**A target density among crystals that contain calcium**

The question: which of 8 crystals that contain calcium has a density of 5.05 g/cm³, within 0.10 g/cm³? We calculate the density with revPBE in Quantum ESPRESSO 7.5, one candidate at a time.

The mean atomic mass is already known for every candidate, as listed below.

```
candidate         structure  mean atomic mass (u)
CaSe              rock salt                  59.5
CaO               rock salt                  28.0
CaS               rock salt                  36.1
CaMgS2                 R-3m                  32.1
Ca2TaAlO6            P4/mmm                  38.4
CaSnO3     cubic perovskite                  41.4
CaHfO3     cubic perovskite                  53.3
CaTe              rock salt                  83.8
```

The choice is guided by earlier results for crystals that contain calcium, in which those with a higher mean atomic mass mostly have a higher density.

We begin with CaO, which gives 3.23 g/cm³. Too low, so we move to a higher mean atomic mass and try CaHfO3 (53.3 u), which gives 6.31 g/cm³. A linear estimate from the last two results points to a mean atomic mass of roughly 43.0 u. The closest remaining candidate is CaSnO3, at 41.4 u, which gives 5.04 g/cm³. This crystal meets the target, and we stop after three runs.